Target for RbHO (P2_1/m): a volume per atom of 16.276 Å³, within 0.030 Å³. I vary the biaxial strain in the (010) plane and calculate each setting with PBEsol in Quantum ESPRESSO 7.5. The settings available to me are -0.75, 0, +0.75 and +1.5 %, and no others.

I start at +0.75 %, which gives 16.599 Å³. Stretching a crystal usually gives it more volume. With the current value too high, that points me to -0.75 %, and the run there gives 16.269 Å³. Close enough to 16.276 Å³. I stop the search after two runs. From interpolation between the runs, 16.276 Å³ itself would fall at about -0.718 %.